# Search over pressure for the wanted density of WC (WC type)

The question for WC (WC type) is at which pressure its density reaches 16.104 g/cm³, within 0.020 g/cm³. We are answering it with PBEsol calculations in VASP. Runs are only possible at 0, 4, 8 and 12 GPa.

We started at 0 GPa and got 15.826 g/cm³. Our current value is too low, and pressure raises the density. That tells us which side to search, so the next setting was 4 GPa, giving 15.973 g/cm³. A linear estimate from the last two runs points to about 7.6 GPa. The nearest available setting is 8 GPa, and it gives 16.117 g/cm³. This meets the target of 16.104 g/cm³ within the tolerance, and the search is finished.